Sought: a crystal among 14 crystals that contain fluorine with a minimum direct gap of 2.18 eV, to within 0.20 eV. Calculations use LDA in Elk, one candidate after another. The crystal structures were relaxed beforehand with PBE.

Each candidate comes with a known mean atomic mass:

| candidate | structure | mean atomic mass (u) |
|---|---|---|
| LiAgF2 | I-42d | 38.2 |
| AlF3 | R-3c | 21.0 |
| CaF2 | fluorite | 26.0 |
| CsHgF3 | cubic perovskite | 78.1 |
| CsAuF2 | R-3m | 92.0 |
| BaSr3F8 | Pm-3m | 46.0 |
| BaF2 | fluorite | 58.4 |
| ZnF2 | P4_2/mnm | 34.5 |
| MgF2 | fluorite | 20.8 |
| Sr3CdF8 | Pm-3m | 43.9 |
| KMgF3 | cubic perovskite | 24.1 |
| AgHF2 | R-3m | 36.7 |
| CsMgF3 | cubic perovskite | 42.8 |
| NaMgF3 | cubic perovskite | 20.9 |

Within crystals that contain fluorine, mean atomic mass and minimum direct gap mostly move in opposite directions in earlier results, with a higher mean atomic mass giving a smaller minimum direct gap. This guides which candidate comes next.

Calculated first, NaMgF3 gives a minimum direct gap of 6.10 eV. That lies above the target. Choosing a higher mean atomic mass leads to BaF2, at 58.4 u, which gives 6.36 eV. The result for BaF2 moved away from the target, against the rule of thumb, so mean atomic mass is not all that counts. The search goes on. Since the value is too high, CsAuF2 follows, with its higher mean atomic mass of 92.0 u. The result is 0.27 eV. By a straight line through the last two results, the target lies at a mean atomic mass of roughly 81.5 u. Next is CsHgF3 (78.1 u), with a result of 2.21 eV. This crystal is the one that was looked for, so the search ends here.